Among 14 scandium-doped crystals that contain oxygen, a crystal with a change in volume per atom of 1.47 % (tolerance 0.10 %) is sought. Each candidate is calculated separately with r2SCAN in VASP 6.6.1.

The distance to the site's neighbours of each candidate, known from earlier calculations, is listed below.

| candidate | crystal structure | defect | mean distance to neighbours (Å) |
|---|---|---|---|
| HfO2 | P2_1/c | Sc-doped, cell of 24 atoms | 2.177 |
| CrO2 | P4_2/mnm | Sc-doped, cell of 24 atoms | 2.048 |
| ZrHfO4 | Pmn2_1 | Sc-doped, cell of 24 atoms | 2.119 |
| LuAl2BiO6 | R3 | Sc-doped, cell of 40 atoms | 2.202 |
| AlAgO2 | R-3m | Sc-doped, cell of 28 atoms | 2.083 |
| ZrGeO4 | I4_1/a | Sc-doped, cell of 24 atoms | 2.230 |
| InGaZnO4 | R3m | Sc-doped, cell of 28 atoms | 2.150 |
| ZnO | wurtzite | Sc-doped, cell of 36 atoms | 2.000 |
| Zr3GeO8 | I-42m | Sc-doped, cell of 24 atoms | 2.067 |
| Hf2GeSnO8 | Immm | Sc-doped, cell of 36 atoms | 2.098 |
| Ba2SrTi3O9 | Amm2 | Sc-doped, cell of 30 atoms | 2.099 |
| MgO2 | Pa-3 | Sc-doped, cell of 48 atoms | 2.115 |
| ZrO2 | P4_2/nmc | Sc-doped, cell of 24 atoms | 2.097 |
| NiO | R-3m | Sc-doped, cell of 28 atoms | 2.115 |

Earlier results for scandium-doped crystals that contain oxygen show that those with a larger distance to the site's neighbours mostly have a smaller change in volume per atom. This guides the choice of candidates. The search begins with Sc-doped ZnO, which gives 1.88 %. Above target. Selecting a larger distance to the site's neighbours: Sc-doped CrO2, distance to the site's neighbours 2.048 Å, result 2.96 %. Sc-doped CrO2 moves the result in the wrong direction. The rule based on distance to the site's neighbours does not hold in this case, and the search is continued. Since the value exceeds the target, the search moves to a larger distance to the site's neighbours. Sc-doped MgO2, at 2.115 Å, gives 1.46 %. With 1.46 %, Sc-doped MgO2 fulfils the condition, and the search ends after three runs.